Calculations with PBEsol in VASP are used to find the pressure at which B2SbAs (P-4m2) has a mean nearest-neighbour distance of 2.116 Å. A deviation of up to 0.003 Å is accepted. Runs can only be done at 0, 4, 8 and 12 GPa.

The first setting is 0 GPa, and it gives 2.141 Å.
So far the result is too high. It is known that pressure usually brings the atoms closer together. This points to 8 GPa as the next setting, which gives 2.098 Å.
Drawing a straight line through the last two results puts the target near 4.7 GPa. The next run is at 4 GPa, the nearest setting available, and gives 2.118 Å.
This result is close enough to the target, so no further run is needed.

The runs above are gathered in one table, in the order of calculation.

```
pressure (GPa),mean nearest-neighbour distance (Å)
0,2.141
8,2.098
4,2.118
```